Which of 14 tellurium vacancies in crystals that contain selenium has a defect formation energy of 2.925 eV, within 0.080 eV? To answer this, the defect formation energy was calculated for one candidate at a time with PBE+D3(BJ) in VASP.

From earlier calculations, the maximum shift of a host atom is already known for every candidate. These values are collected below.

```
candidate	crystal structure	defect	max. shift of a host atom (Å)
Hf2TeSe2S	P3m1	Te vacancy, +1.2% biaxial strain in the (0001) plane, cell of 23 atoms	0.0
NbTeSe	Cm	Te vacancy (site 1 of 3), cell of 26 atoms	0.2
WMo3Te5Se3	Pm	Te vacancy (site 3 of 5), cell of 23 atoms	0.1
WMo3Te2Se6	P3m1	Te vacancy (site 2 of 2), cell of 35 atoms	0.1
Hf2Te3Se	P3m1	Te vacancy (site 3 of 3), cell of 23 atoms	1.5
Hf3TeSe3S2	P3m1	Te vacancy, cell of 35 atoms	0.1
Sn2TeSe2S	P3m1	Te vacancy, cell of 23 atoms	0.1
BiSb3Te5Se	R3m	Te vacancy (site 1 of 5), cell of 29 atoms	0.2
GaInTeSe	R3m	Te vacancy, +1% biaxial strain in the (0001) plane, cell of 27 atoms	0.5
BiSbTeSe2	R3m	Te vacancy, cell of 34 atoms	0.4
ZrHf3Te3Se5	Pm	Te vacancy (site 2 of 3), cell of 23 atoms	0.0
HfTeSe	P3m1	Te vacancy, cell of 26 atoms	0.3
Bi2Te2Se	R-3m	Te vacancy, cell of 34 atoms	0.2
Mo2TeSe3	P-3m1	Te vacancy, cell of 35 atoms	0.1
```

Among tellurium vacancies in crystals that contain selenium, a larger maximum shift of a host atom has mostly gone with a lower defect formation energy in earlier results, and the choice of candidates follows this trend.

1. First in line is the Te vacancy in GaInTeSe, yielding 1.050 eV.
2. Since the value is below the target, the next choice is the Te vacancy in ZrHf3Te3Se5, whose maximum shift of a host atom is smaller at 0.0 Å. The result is 3.138 eV.
3. The value lies above the target. The search therefore moves to the Te vacancy in WMo3Te5Se3, whose maximum shift of a host atom of 0.1 Å is larger, and obtains 2.872 eV.

Hence this crystal is the one being looked for, and no further candidates need to be examined.